Which of these 12 films that contain tin has a surface energy of 1.25 J/m², within 0.03 J/m²? I calculated the surface energy one candidate at a time with r2SCAN in the unnamed plane-wave code.

From earlier calculations, the mean nearest-neighbour distance of each candidate is already known:

| candidate | crystal structure | film | mean nearest-neighbour distance (Å) |
|---|---|---|---|
| AgSnBi(10-11) | R-3m | 11.5 Å | 2.875 |
| Mg2PtSn(11-20) | P6_3/mmc | 11.5 Å | 2.685 |
| Sr2SnO4(110) | Cmce | 7.8 Å | 2.111 |
| ZnSnF6(10-10) | R-3 | 7.6 Å | 1.928 |
| Si3SnC2(11-20) | P3m1 | 5.3 Å | 1.940 |
| Si2GeSnC2(100) | Imm2 | 9.3 Å | 2.009 |
| Cu2Sn3(0001) | P6_3/mmc | 6.3 Å | 2.654 |
| Ni3Ag2Sn2(010) | Cm | 10.0 Å | 2.509 |
| InAuSn(001) | C2/m | 11.6 Å | 2.809 |
| AuPdSn8(100) | C222 | 9.9 Å | 2.743 |
| IrSnSe(110) | P2_1/c | 8.6 Å | 2.481 |
| NiIrSn4(101) | P4/mmm | 7.2 Å | 2.680 |

The choice leans on earlier results for films that contain tin, where a larger mean nearest-neighbour distance has mostly meant a lower surface energy.

Candidate 1 is AuPdSn8(100), with a surface energy of 0.59 J/m².

Too low. Going to a smaller mean nearest-neighbour distance, I picked Sr2SnO4(110) (2.111 Å), which gives 1.25 J/m².

This crystal fits the target of 1.25 J/m². The search ends here.